The aim here is to find the biaxial strain in the (001) plane for which ZrPt3Si2Ge2 (Pm) has a density of 10.92 g/cm³, to within 0.01 g/cm³. Calculations were carried out with UPET 0.3.1 at the PET-MAD-S 1.6 level. Runs are available at -2, -1, 0, +1 and +2 % and at no other settings.

Starting at 0 %, we obtain 10.73 g/cm³. The current value is too low. As stretching a crystal usually lowers its density, the appropriate next setting is −2 %, and this yields 10.92 g/cm³. With the target of 10.92 g/cm³ now matched within the tolerance, the search ends after two runs.